It was to be found at which strain along [0001] under uniaxial stress the Fermi velocity of MoN (NiAs type) comes to 3.560 ×10⁵ m/s, within 0.006 ×10⁵ m/s. For this, calculations were run with r2SCAN in VASP 6.6.1. Before these calculations, the structures were relaxed with PBEsol. Only -0.5, 0, +0.5 and +1 % are available as settings for these runs.

A first run was made at -0.5 % and gave 3.633 ×10⁵ m/s. Since the first run already used an extreme setting and its value came out too high, the search could only continue in one direction. The next run was made at 0 %, which gave 3.600 ×10⁵ m/s. From a straight line through the last two runs, the target is expected at about +0.61 %. The closest available setting is +0.5 %, and it gave 3.562 ×10⁵ m/s. The target of 3.560 ×10⁵ m/s is met within the tolerance, so no further runs were needed.